**Tuning the volume per atom of Mg2SO (P4/mmm) by biaxial strain in the (001) plane**

At which biaxial strain in the (001) plane does the volume per atom of Mg2SO (P4/mmm) come to 13.551 Å³, within 0.020 Å³? I settle this with PBEsol calculations in VASP 6.6.1. I can run the calculations only at the following settings: -1, -0.5, 0, +0.5 and +1 %.

I begin with a run at +0.5 % and obtain 13.859 Å³. The result so far is too high. Since stretching a crystal usually gives it more volume, I move to 0 %, which gives 13.756 Å³.

A straight line through the last two runs reaches the target at about -1.00 %. The nearest available setting is -1 %, which gives 13.553 Å³. With this the target is met, and I close the search after three runs.